### The band gap of crystals that contain oxygen and selection of a candidate with the target value

The aim was to find which of 11 crystals that contain oxygen has a band gap of 1.86 eV to within 0.20 eV. Candidates were calculated one after another with GPAW at the PBEsol+D3 level. The structures used here were obtained from a preceding relaxation with PBEsol. Values of the mean atomic mass, available for all candidates beforehand, are collected below.

| candidate | structure | mean atomic mass (u) |
|---|---|---|
| MgZn2O3 | P3m1 | 33.84 |
| CaCO3 | R-3c | 20.02 |
| Si3GeO8 | C2 | 23.74 |
| Si2GeSnO8 | Immm | 31.29 |
| Mg2ZnO3 | C2/m | 27.00 |
| Si3GeO8 | Immm | 23.74 |
| SnSiO4 | P2_1/c | 35.13 |
| NaCuH2O2 | C2 | 20.09 |
| MgAl2O4 | spinel | 20.32 |
| SnSiO4 | P2_12_12 | 35.13 |
| Ba4BiSb2AsO12 | I4/mmm | 63.44 |

Candidates were selected with the help of earlier results for crystals that contain oxygen, which show that a higher mean atomic mass mostly coincides with a smaller band gap. The calculation for Si3GeO8 (Immm), chosen as the first candidate, yielded 3.62 eV. A crystal with a higher mean atomic mass was required, since the result was too high. For SnSiO4 (P2_1/c), with 35.13 u, the calculation yielded 1.85 eV. This crystal is therefore the one that was sought, and the search was ended.